We look for the pressure that brings the Drude plasma energy of MgAg (CsCl type) to 8.95 eV (tolerance 0.02 eV), calculating with r2SCAN in the unnamed code. Calculations can be done at 0, 5, 10 and 15 GPa and at no other setting.

At 5 GPa, the result is 8.79 eV.

That is too low. One run alone does not tell which way to go, so the next is at 10 GPa. It gives 8.94 eV.

That is within the tolerance, so the search stops here.